The aim is to find the strain along [110] under uniaxial stress at which the transverse strain of Fe2CoNi (I-4m2) reaches -0.8 %, within 0.1 %. Calculations with PET-OMat-S in UPET 0.3.1 are used. The available settings are limited to -2.4, -1.2, +1.2 and +2.4 %.

We start at -1.2 % and obtain 0.4 %. Because a crystal that is stretched in one direction usually shrinks across it, a value that is too high points to the next setting, +2.4 %. It gives -0.8 %. This satisfies the target within tolerance, and the search ends.